### Control of lattice parameter a in Sb (Pm-3m) by pressure

The aim is to find the pressure at which Sb (Pm-3m) has a lattice parameter a of 2.9891 Å, within 0.0050 Å. The lattice parameter a is calculated with PET-OMat-S in UPET 0.3.1. Calculations are available only at 0, 2, 4, 6 and 8 GPa.

We start at 2 GPa, which gives 3.0640 Å. It is known that pressure usually shortens the lattice parameters. With the value so far too high, the search moves to 6 GPa, which yields 3.0179 Å. A straight line through the two latest runs meets the target at roughly 8.5 GPa. The next run is therefore at 8 GPa, the nearest available setting, giving 2.9876 Å. The target value 2.9891 Å is reached within the tolerance, which ends the search.